The question here is which share of Li replaced by Na gives Li2O (antifluorite) a density of 2.323 g/cm³, to within 0.010 g/cm³. Calculations with LDA, run in SIESTA, are used to answer it. We can perform runs at 0, 37.5, 50, 75 and 100 %, but at no other settings.

A first calculation at 37.5 % returns 2.295 g/cm³. The result falls short of the target. With only one run the direction is unclear, so 75 % is tried as a second point and gives 2.446 g/cm³. A linear estimate from the last two points puts the target near 44 %, so the run is made at 50 %, the closest setting available, and gives 2.325 g/cm³. That is within the tolerance, and no further run is needed.

All runs of this procedure are summarised in the following table, in chronological order.

```
share replaced (%)  density (g/cm³)
37.5                          2.295
75                            2.446
50                            2.325
```